The question is which strain along [110] under uniaxial stress brings the transverse strain of La3Ti2N3O4 (I-4m2) to −0.57 %, within 0.06 %. Each run uses PBE in VASP. Available settings for runs: -2, -1, +1 and +2 %, and none in between.

Run one: −1 %, with 0.29 %. So far the result is too high, and a crystal that is stretched in one direction usually shrinks across it. The search therefore moves to +2 %: −0.54 %. That meets the target of −0.57 % within tolerance. The search stops here, after two runs.